### Adjusting the strain along [001] under uniaxial stress to obtain a given transverse strain in In4AsP3 (Amm2)

At which strain along [001] under uniaxial stress does the transverse strain of In4AsP3 (Amm2) come to 0.81 %, within 0.08 %? I answered this with calculations using MACE-MPA-0 in MACE 0.3.16. Only -2, -1, +1 and +2 % can be used as settings.

At +1 %, the first calculation yields -0.38 %. At this point the result was too low. It is known that a crystal that is stretched in one direction usually shrinks across it, so the next run used -1 % and gave 0.39 %.

A straight line through the last two runs reaches the target at about -2.1 %. The nearest available setting is -2 %, which gives 0.78 %. This meets the target: at -2 %, the value is 0.78 %.

I summarize every run from this section in the following table, in the order in which it was made.

\begin{tabular}{lr}
\hline
strain (\%) & transverse strain (\%) \\
\hline
1 & -0.38 \\
-1 & 0.39 \\
-2 & 0.78 \\
\hline
\end{tabular}